VBC (P-6m2): choosing the biaxial strain in the (11-20) plane to reach a given Fermi velocity

This section determines the biaxial strain in the (11-20) plane at which VBC (P-6m2) has a Fermi velocity of 4.61 ×10⁵ m/s, to within 0.03 ×10⁵ m/s, using RPBE calculations in VASP. The structures used here had previously been relaxed with LDA. I could run the calculations only at the following settings: -1.2, 0, +1.2 and +2.4 %.

A first run at 0 % resulted in 4.50 ×10⁵ m/s.

Too low a value and no indication of direction led to a second run, at -1.2 %, which yielded 4.60 ×10⁵ m/s. Since this value lies within the tolerance, no further runs were needed, and the search took two runs in total.